Among 14 crystals that contain indium, we looked for a band gap of 1.387 eV, within 0.060 eV. The band gap was computed with revTPSS in VASP 6.6.1 for one candidate at a time. All structures were first relaxed with PBE.

Below, the candidates are listed with their known mean atomic mass.

```
candidate	mean atomic mass (u)
AlGa2In3P6 (Pm)	58.1
Sc3Al4InN8 (R-3m)	29.4
InNi4Ge (P-6m2)	70.4
Al3InCd2O8 (R-3m)	39.2
In2CuAu3SnBi2 (P3m1)	157.9
Zn3GaInO6 (R3m)	43.3
Ga2In4Sb3As3 (Cm)	99.1
InTlSeS (P4/mmm)	107.6
AlIn2TlSb4 (P-4m2)	118.5
LiInS2 (R3m)	46.5
InBBiP (Pmm2)	91.4
Ga2In4As3P3 (Cm)	76.4
Al2GaInSb4 (Cm)	90.7
Sc10GaInN12 (C2/m)	33.4
```

The choice of candidates followed a trend from earlier results for crystals that contain indium. In these, the band gap mostly falls as the mean atomic mass rises.

For Ga2In4Sb3As3, the first candidate, the band gap is 0.000 eV.

The value is too low. The next candidate, Sc10GaInN12, has a lower mean atomic mass of 33.4 u and gives 0.436 eV.

The result falls short of the target. Sc3Al4InN8, with its lower mean atomic mass of 29.4 u, gives 1.425 eV.

This is the crystal that was sought.